In this exercise we search among 13 crystals that contain phosphorus for one whose Debye temperature is 139.7 K within 9.0 K. Each candidate is calculated in turn with PBEsol in VASP 6.6.1.

From earlier calculations we have the volume per atom for each candidate. These values are shown below.

| candidate | structure | volume per atom (Å³) |
|---|---|---|
| Al3SbAsP | C222_1 | 24.00 |
| WP | I4_1md | 14.31 |
| Mg3GaP | Pm-3m | 22.73 |
| Ca3PN | Pm-3m | 20.37 |
| SiGeP2O | Cc | 18.59 |
| ZnSiP2 | I-42d | 18.74 |
| CsTlP2S6 | Imm2 | 26.83 |
| Al3B2As3P2 | Imm2 | 18.00 |
| Ca3PCl3 | Pm-3m | 25.44 |
| AlGaIn2P4 | P3m1 | 22.75 |
| Nb2AsP | P-6m2 | 16.32 |
| Al5InP6 | P3m1 | 21.23 |
| AlB3AsP3 | P3m1 | 14.04 |

For crystals that contain phosphorus, earlier results indicate that volume per atom and Debye temperature mostly run against each other. A larger volume per atom tends to mean a smaller value of Debye temperature, and we let this steer the search. We start with AlB3AsP3, for which the calculation gives 709.1 K. This is too high, so we turn to a crystal with a larger volume per atom: CsTlP2S6, whose volume per atom is 26.83 Å³. It gives 137.2 K. We have therefore found the crystal we were looking for, after two runs in total.